For LuNbO4 (P-4m2), the lattice parameter a depends on pressure. Which value gives 3.4956 Å, within 0.0040 Å? PBEsol calculations in VASP 6.6.1 decide. Only a limited set of settings is available. It consists of 0, 5, 10 and 20 GPa.

At 0 GPa, the first run gives 3.5258 Å.

Our value is too high. Because pressure usually shortens the lattice parameters, the search moves toward 5 GPa. That run gives 3.5033 Å.

The change helped, but the target is not reached yet. Next is 10 GPa, further along. It gives 3.4830 Å.

So no available setting works. The neighbours 5 GPa and 10 GPa bracket 3.4956 Å, but both results fall outside the tolerance. 5 GPa is closest, with 3.5033 Å. A straight line through the two results meets the target at roughly 6.9 GPa.